### Finding the biaxial strain in the (110) plane that gives HfO2 (P4_2/nmc) a chosen minimum direct gap

Which biaxial strain in the (110) plane gives HfO2 (P4_2/nmc) a minimum direct gap of 6.312 eV? A deviation of up to 0.010 eV is accepted. The minimum direct gap is calculated with HSE06@PBE in GPAW 26.7.0. Before these calculations, each structure was relaxed with PBE. Runs are possible only at -3, -2, -1 and 0 %.

At 0 %, the result is 6.550 eV. The value from the first run is too high. That run used an extreme setting, so every remaining setting lies on one side. We try -1 % next and get 6.499 eV. The last step went the right way, but not far enough. We go further, to -2 %, and get 6.422 eV. A linear estimate from the last two points gives about -3.4 %. We run the closest available setting, -3 %, and get 6.311 eV. So -3 % is the answer. It gives 6.311 eV, within tolerance.